**Finding the strain along [0001] under uniaxial stress that gives In7As2P5 (R3m) a chosen volume per atom**

This search uses PBEsol in VASP to find the strain along [0001] under uniaxial stress at which In7As2P5 (R3m) reaches a volume per atom of 26.18 Å³ within 0.03 Å³. Runs were not possible at arbitrary settings. We could use -2.4, -1.2, 0, +1.2 and +2.4 % and no others.

Our first calculation is at +1.2 %. The result is 26.36 Å³.

The result so far is too high. Since stretching a crystal usually gives it more volume, the next setting should lie on the side that corrects this, so we ran 0 %, which gave 26.18 Å³. This meets the target within the tolerance, and the search stops here. All together, two runs were made.